Here the task is to tune the biaxial strain in the (0001) plane until the in-plane stress of BN (P-6m2) is -17.931 GPa, within 2.000 GPa. The runs are done with rev-vdW-DF2 in VASP. The available runs cover -1.6, -0.8, +0.8 and +1.6 %, and no other settings.

The calculation at +0.8 % comes out at 8.380 GPa.

At this point the result is too high, and more stretching needs more tensile stress. The search therefore continues with -1.6 %, which yields -18.874 GPa. That meets the target of -17.931 GPa within the tolerance, and the search ends.